Among 9 crystals of space group P3m1 that contain nitrogen, one with a Fermi velocity of 4.2 ×10⁵ m/s, within 0.1 ×10⁵ m/s, was sought. The Fermi velocity was calculated for one candidate at a time with VASP at the PBEsol level. The mean atomic mass was available for every candidate in advance and is tabulated below.

| candidate | mean atomic mass (u) |
|---|---|
| MnSnBiN | 99.16 |
| EuSnN2 | 74.67 |
| EuGeN2 | 63.15 |
| ZnPbPN | 79.39 |
| EuSiN2 | 52.01 |
| TaMoN | 96.97 |
| NbRuCN | 55.00 |
| ZrNbN2 | 53.04 |
| NbRuN | 69.33 |

Earlier results for crystals of space group P3m1 that contain nitrogen show that those with a higher mean atomic mass mostly have a higher Fermi velocity. This is used to guide the choice of candidates. The first candidate was NbRuCN, for which a Fermi velocity of 3.1 ×10⁵ m/s was obtained. Since the last result was too low, a candidate with a higher mean atomic mass was taken. For NbRuN (69.33 u), 4.2 ×10⁵ m/s was obtained. The target of 4.2 ×10⁵ m/s is thus met within the tolerance, and the search is concluded after two runs.